## Searching crystals that contain fluorine for a given maximum zone-centre phonon frequency without LO shift

For 12 crystals that contain fluorine I look for a maximum zone-centre phonon frequency without LO shift of 458 cm⁻¹, allowing 10 cm⁻¹. The maximum zone-centre phonon frequency without LO shift is calculated in VASP with PBE, one candidate after another. The mean nearest-neighbour distance of each candidate is known from earlier calculations and is listed below.

```
candidate         structure  mean nearest-neighbour distance (Å)
SrF2                   Pnma                                 2.49
Na2LiF3               P-3m1                                 2.23
Cs2NaFeF6             Fm-3m                                 2.27
NaInF4                 R-3m                                 2.21
KCaF3      cubic perovskite                                 2.43
BaSr3F8               Pm-3m                                 2.57
MgF2                   Imma                                 1.92
BaBIF4                F-43m                                 2.00
BaSrF4               P4/mmm                                 2.60
YTaN2F2               P-4m2                                 2.10
BaZnNF               P4/nmm                                 2.39
BaPbF4                 R-3m                                 2.62
```

Among crystals that contain fluorine, a larger mean nearest-neighbour distance has mostly gone with a lower maximum zone-centre phonon frequency without LO shift in earlier results. I let this guide which candidate to try.

1. I start with BaSrF4 and obtain 325 cm⁻¹.
2. That is too low, so I turn to a crystal with a smaller mean nearest-neighbour distance: KCaF3, whose mean nearest-neighbour distance is 2.43 Å. It gives 402 cm⁻¹.
3. On a straight line through the last two results the target lies at a mean nearest-neighbour distance of about 2.31 Å, so I go to Cs2NaFeF6, which comes nearest among the rest at 2.27 Å. It yields 453 cm⁻¹.

This crystal fits 458 cm⁻¹, and it ends the search after three runs.